Aim: find the biaxial strain in the (100) plane at which ZnCd2Te2Se (Imm2) has a density of 5.270 g/cm³, within 0.010 g/cm³. Method: PBE, run in VASP 6.6.1. The available settings are 0, +1, +2 and +3 %, and no others.

First run at 0 %: the result is 5.436 g/cm³.
So far the result is too high. It is known that stretching a crystal usually lowers its density. The search therefore moves to +2 %, which gives 5.308 g/cm³.
A straight line through the last two runs reaches the target at about +2.6 %. The nearest available setting, +3 %, gives 5.242 g/cm³.
Closest result: +3 %, at 5.242 g/cm³. It is still outside the tolerance. The target of 5.270 g/cm³ falls between the results for the neighbouring settings +2 % and +3 %, and a straight line between them reaches it at about +2.6 %. No setting fits.